Which strain along [110] under uniaxial stress gives BaTiO3 (cubic perovskite) a mean nearest-neighbour distance of 2.1623 Å, to within 0.0020 Å? PET-OMat-S runs in UPET settle this. The accessible settings are limited to -3.6, -2.4, -1.2 and 0 %.

First run: 0 %, giving 2.1838 Å.

So far the value is too high, and stretching a crystal usually moves its atoms apart. Hence the next run uses -2.4 %. Result: 2.1610 Å. That is within the tolerance. The search stops here, after two runs.